Shear strain between [11-20] and [1-100] as a route to a target mean nearest-neighbour distance in TaB2 (P6/mmm)

The aim is to find the shear strain between [11-20] and [1-100] at which TaB2 (P6/mmm) has a mean nearest-neighbour distance of 1.988 Å, within 0.002 Å. Each run is a PET-MAD-S 1.6 calculation in UPET. The available settings are 0, +1.12, +2.25 and +3.38 %, and no others can be run.

The first run, at +3.38 %, gives 1.976 Å.

The first run used a setting at one end of the range, and its result was too low. Only settings on one side of it remain. The next run uses +2.25 % and gives 1.983 Å.

By a linear estimate from the last two runs, the target lies at about +1.4 %. The next run uses the nearest setting, +1.12 %, and gives 1.991 Å.

Among the available settings, none hits the target. The results for +1.12 % and +2.25 % bracket 1.988 Å, and these two settings are neighbours. The better of them is +1.12 %, with 1.991 Å. By linear interpolation, the target would be reached at roughly +1.5 %.